Question: at which biaxial strain in the (100) plane does the strain normal to the plane of Si2GeO6 (C222) reach 2.3 %, within 0.3 %? Calculations with CHGNet 0.3.0 in the chgnet package are used to find out. Calculations are limited to -3, -1.5, +1.5 and +3 %.

Beginning with −1.5 %, the value comes out at 1.6 %.

Current value too low. As a crystal that is stretched in a plane usually gets thinner across it, −3 % is the setting to try now. It gives 3.1 %.

Search ends without a match. −3 % and −1.5 % are adjacent settings, and 2.3 % falls between their results. Neither is within the tolerance. The nearer one is −1.5 %, with 1.6 %. Linear interpolation puts the target at about −2.2 %.